The biaxial strain in the (0001) plane at which AuPd (R-3m) reaches a given in-plane stress

At what biaxial strain in the (0001) plane does the in-plane stress of AuPd (R-3m) come to 2.56 GPa, within 0.30 GPa? This is answered by calculations with PBEsol, carried out in VASP 6.6.1. Calculations exist at -1, -0.5, +0.5 and +1 %. Settings in between were not run.

At -0.5 %, the first calculation gives -1.38 GPa. So far the value is too low. It is known that more stretching needs more tensile stress. This points to +1 % as the next setting, and the run there gives 2.37 GPa. This is within the tolerance, and the search ends after two runs.